## Crystals that contain nitrogen: screening by minimum direct gap

Target: a minimum direct gap of 1.72 eV ± 0.10 eV, sought among 15 crystals that contain nitrogen. Each candidate is a separate G0W0@PBE calculation in VASP. Geometry relaxation was done separately with PBE, and the resulting structures were used as they stood. Each candidate's mean atomic mass, known in advance, is as follows.

| candidate | structure | mean atomic mass (u) |
|---|---|---|
| YScAl2N4 | Pm | 30.5 |
| BN | zinc blende | 12.4 |
| LiZnN | half-Heusler | 28.8 |
| Sc2GaN3 | P-3m1 | 33.6 |
| HfSiGe2N4O2 | P1 | 44.0 |
| Ca3PN | Pm-3m | 33.0 |
| InBN2 | R3m | 38.4 |
| GaAl3N4 | P3m1 | 25.8 |
| ScAl2GaN4 | P4mm | 28.1 |
| AlBN2 | P-4m2 | 16.5 |
| BC2N | Pmm2 | 12.2 |
| Mg4ZrN4 | P-43m | 27.2 |
| ScInPN | P3m1 | 51.2 |
| Ga2InN3 | P3m1 | 49.4 |
| Ti2N2O | Cmc2_1 | 27.9 |

For crystals that contain nitrogen, earlier results link a higher mean atomic mass to a smaller minimum direct gap in most cases, so candidates were chosen with this in mind.

First candidate: BN, 10.98 eV. To bring the value down, a candidate with a higher mean atomic mass is needed. ScInPN, whose mean atomic mass is 51.2 u, gives 1.69 eV. The search ends with this crystal, whose result is within the tolerance.